## The biaxial strain in the (110) plane at which Na4MgAu (I422) reaches a target mean nearest-neighbour distance

Which biaxial strain in the (110) plane yields a mean nearest-neighbour distance of 3.0731 Å (within 0.0030 Å) for Na4MgAu (I422)? We answer with PBEsol calculations in VASP. Runs are possible at -1.5, 0, +1.5 and +3 %, and at no other setting.

A first run at +3 % returns 3.0978 Å. We know that stretching a crystal usually moves its atoms apart. With the current value too high, this points to 0 %, which yields 3.0519 Å. A straight line through the last two runs reaches the target at about +1.4 %. The nearest available setting, +1.5 %, gives 3.0741 Å. The result meets the target 3.0731 Å within the tolerance, and we stop here after three runs.